We search 12 crystals that contain cadmium for one with a minimum direct gap of 0.934 eV, within 0.100 eV, computing candidates one by one with HSE03 in VASP. All crystal structures used here come from an earlier relaxation with PBEsol. Known values of mean atomic mass for all candidates:

```
candidate           mean atomic mass (u)
ZnCdTeSe (P3m1)                    96.09
Cd2AsI (R3m)                      106.66
CdSnPbCl6 (P312)                   72.34
VCd2BO6 (R3)                       38.26
Cd2SeS (P3m1)                      83.96
Cd2HgTe2Se (I-4m2)                126.60
Mg4CdS5 (I-4m2)                    36.99
Zn3CdHgSe5 (Imm2)                  90.40
MgSc2Ga2CdO8 (Pm)                  35.29
TaCdSbO6 (F-43m)                   56.79
Cd4Te3Se (P-4m2)                  113.93
Cd2SeS (P-4m2)                     83.96
```

For crystals that contain cadmium, earlier results mostly pair a higher mean atomic mass with a smaller minimum direct gap. Candidates are picked with this in mind. The first candidate is Cd2AsI, with a minimum direct gap of 0.356 eV. Below target, so we choose a lower mean atomic mass. Zn3CdHgSe5 (90.40 u) gives 1.354 eV. A straight line through the last two results puts the target at a mean atomic mass of about 97.24 u. Of the candidates left, ZnCdTeSe comes nearest with 96.09 u, and it gives 0.652 eV. Of all the crystals tried in three runs, ZnCdTeSe came closest, at 0.652 eV. The results and the rule guiding the search point to a mean atomic mass between 90.40 u and 96.09 u for the wanted crystal, yet no untried candidate lies in that window, so the search stops without a match.